# A search by minimum direct gap among crystals that contain potassium

Which of these 15 crystals that contain potassium has a minimum direct gap of 0.963 eV, within 0.200 eV? Each candidate is calculated in turn, with WC in Elk 10.4.9. The crystal structures were relaxed beforehand with a different method, PBE. Known beforehand: the mean atomic mass of every candidate.

\begin{tabular}{lrr}
\hline
candidate & structure & mean atomic mass (u) \\
\hline
K2NaCl3 & P-3m1 & 34.59 \\
KMgF3 & cubic perovskite & 24.08 \\
K2Ca2BiAs & P4mm & 73.71 \\
KTaO3 & Amm2 & 53.61 \\
KCaF3 & cubic perovskite & 27.23 \\
KI & NiAs type & 83.00 \\
KNbO3 & R3m & 36.00 \\
KNbO3 & P4mm & 36.00 \\
KZnF3 & cubic perovskite & 32.29 \\
K2SeBr6 & Fm-3m & 70.73 \\
KCdF3 & cubic perovskite & 41.70 \\
KBiO2 & R-3m & 70.02 \\
K3SI & R3 & 55.25 \\
K2Ca2AsP & P4mm & 44.04 \\
K2Ca2SbAs & P4mm & 59.17 \\
\hline
\end{tabular}

Earlier results for crystals that contain potassium show a trend. Those with a higher mean atomic mass mostly have a smaller minimum direct gap. This guides the choice. The search begins with KCdF3, whose minimum direct gap is 4.402 eV. Too high. Next comes a crystal with a higher mean atomic mass, K2Ca2BiAs (73.71 u). Result: 0.950 eV. This crystal matches the target 0.963 eV. The search stops after two runs.